I wanted to find the biaxial strain in the (11-20) plane at which Mg2In2O5 (P6_3/mmc) had a density of 5.16 g/cm³, to within 0.01 g/cm³, and ran PET-MAD-S 1.6 calculations in UPET to find it. The calculations could only be run at -2, -1, 0, +1 and +2 %.

My first run was at 0 %. It gave 5.11 g/cm³. With the result too low, I used the fact that stretching a crystal usually lowers its density to pick the side of the next step. -1 % gave 5.16 g/cm³. With 5.16 g/cm³ at -1 %, the target of 5.16 g/cm³ was met, after two runs.